### Which of the crystals of three elements has the wanted Debye temperature

Our goal is a crystal with a Debye temperature of 360 K, allowing 10 K either way. There are 12 crystals of three elements to choose from, and each calculation, done with PET-OMAD-S in UPET, covers one of them.

We start from the mean nearest-neighbour distance of the candidates, which earlier calculations provide:

```
candidate,structure,mean nearest-neighbour distance (Å)
Pd4Te5Se3,R3,2.6444
Si22GeSn,P1,2.3569
Zr3WSi2,Fmm2,2.6705
Ga7As3N4,R3m,2.0599
VRh12Sb3,Im-3m,2.6917
Ga4B3P7,Cm,2.0946
Si5CN8,F-43m,1.7234
HfTiC2,Cm,2.1862
HfTaC2,Cm,2.2358
Sc2TeS2,Immm,2.6095
SrAgP,P6_3/mmc,2.7582
RuWSi2,Heusler,2.5772
```

Earlier results for crystals of three elements show that those with a larger mean nearest-neighbour distance mostly have a lower Debye temperature. We use this to guide the choice. We start with Sc2TeS2, which gives 329 K. Being below the target, the result points to a smaller mean nearest-neighbour distance. For RuWSi2 (mean nearest-neighbour distance 2.5772 Å), the calculation gave 356 K. So this crystal is the one we were looking for.